Using SevenNet at the SevenNet-l3i5 level, we searched for the biaxial strain in the (001) plane giving HfN (rock salt) a density of 13.637 g/cm³, within 0.020 g/cm³. Only 0, +0.5, +1 and +1.5 % can be used as settings for the runs.

At 0 % the result is 13.690 g/cm³.

So far the result is too high, and stretching a crystal usually lowers its density. That points to +0.5 %, which gives 13.594 g/cm³. No setting meets the tolerance. The target of 13.637 g/cm³ lies between the results for the neighbouring settings 0 % and +0.5 %, but neither is close enough. The closer is +0.5 %, at 13.594 g/cm³. A straight line between the two results reaches the target at about +0.28 %.